Among 11 crystals that contain magnesium, a crystal with a minimum direct gap of 5.6 eV, within 0.2 eV, is sought. Candidates are calculated one after the other with r2SCANh in VASP 6.6.1. All calculations were performed on structures previously relaxed with PBEsol. Each candidate is listed below with its mean atomic mass, which was known beforehand.

<table>
<tr><th>candidate</th><th>mean atomic mass (u)</th></tr>
<tr><td>Mg5ZnO6 (Cmmm)</td><td>23.6</td></tr>
<tr><td>MgZnSbI (P3m1)</td><td>84.6</td></tr>
<tr><td>Ca2MgSe3 (Immm)</td><td>56.9</td></tr>
<tr><td>Ca2MgO3 (Immm)</td><td>25.4</td></tr>
<tr><td>MgScTe2I (I-4m2)</td><td>90.3</td></tr>
<tr><td>MgZnTe2 (P3m1)</td><td>86.2</td></tr>
<tr><td>MgS (rock salt)</td><td>28.2</td></tr>
<tr><td>SrMgHfPbO6 (Pmm2)</td><td>59.4</td></tr>
<tr><td>Mg2Hg2SeS3 (P3m1)</td><td>78.1</td></tr>
<tr><td>MgTe (zinc blende)</td><td>76.0</td></tr>
<tr><td>MgScSe2I (I-4m2)</td><td>70.8</td></tr>
</table>

Earlier results for crystals that contain magnesium show that those with a higher mean atomic mass mostly have a smaller minimum direct gap. This trend is used to guide the choice of candidates. A first calculation was made for Mg2Hg2SeS3, giving 1.1 eV. To bring the result up, a candidate with a lower mean atomic mass is needed. The next calculation is for Mg5ZnO6, with a mean atomic mass of 23.6 u, and gives 5.6 eV. The target of 5.6 eV is met by this crystal, so the search is ended here.